### Search for a target shear modulus among crystals of space group P3m1 that contain sulfur

Which of 14 crystals of space group P3m1 that contain sulfur has a shear modulus of 14 GPa, within 1 GPa? The shear modulus is calculated with rVV10 in the unnamed code, one candidate at a time.

For each candidate, the mean nearest-neighbour distance is known from earlier calculations:

```
candidate  mean nearest-neighbour distance (Å)
GeSnSe2S2                               2.6175
Pt2TeSe2S                               2.5795
W4TeS7                                  2.4713
Zr2TeSe2S                               2.7307
HfSnSeS3                                2.6178
In4TeSeS2                               2.6894
MoSnSeS3                                2.5598
HfSnSe2S2                               2.6485
ScGeSb3S7                               2.6816
Mo4TeS7                                 2.4670
Al4TeSeS2                               2.4690
Ga3InS4                                 2.4243
TiSnSe2S2                               2.5868
Pt4Se3SO4                               2.2933
```

Earlier data on crystals of space group P3m1 that contain sulfur show that the shear modulus is mostly lower where the mean nearest-neighbour distance is larger. This holds for crystals of space group P3m1 that contain sulfur and directs the search.

For HfSnSe2S2, the first candidate, the shear modulus comes out as 21 GPa. With the value too high, the next candidate is Zr2TeSe2S, with a larger mean nearest-neighbour distance (2.7307 Å). It yields 13 GPa. This crystal meets the target of 14 GPa, so the search stops here.